The question is which strain along [100] under uniaxial stress brings the volume per atom of AlInCu (Amm2) to 17.777 Å³, within 0.004 Å³. Calculations with PBE in VASP answer it. The available settings are 0, +0.5, +1 and +1.5 %. No others can be run.

At 0 %, the first result is 17.695 Å³. The value so far is too low. It is known that stretching a crystal usually gives it more volume. This points to +0.5 %. The run there gave 17.727 Å³.

A straight line through the last two results points to roughly +1.28 %. The next run uses +1.5 %, the nearest setting. It yields 17.776 Å³. This matches the target within the tolerance. The search ends here.